### Thickness of a film with (110) faces and the minimum direct gap of ZnTe (zinc blende)

Calculations with PW91 in VASP show at which thickness of a film with (110) faces the minimum direct gap of ZnTe (zinc blende) comes to 1.593 eV, within 0.010 eV. These calculations start from structures relaxed beforehand with PBEsol. The calculations can be done at 6.4, 10.7, 15 and 19.3 Å only.

First, a run at 6.4 Å. It gives 1.874 eV. The search started from an extreme setting. That run gave a value that was too high. All remaining settings therefore lie on one side. The next choice was 15 Å, which gave 1.664 eV. The last step went the right way but not far enough. So the next run is at 19.3 Å, further on. It gives 1.593 eV. This is within the tolerance, and the search ends.

All runs described above are listed here in order.

```json
[
  {"thickness (Å)": 6.4, "minimum direct gap (eV)": 1.874},
  {"thickness (Å)": 15, "minimum direct gap (eV)": 1.664},
  {"thickness (Å)": 19.3, "minimum direct gap (eV)": 1.593}
]
```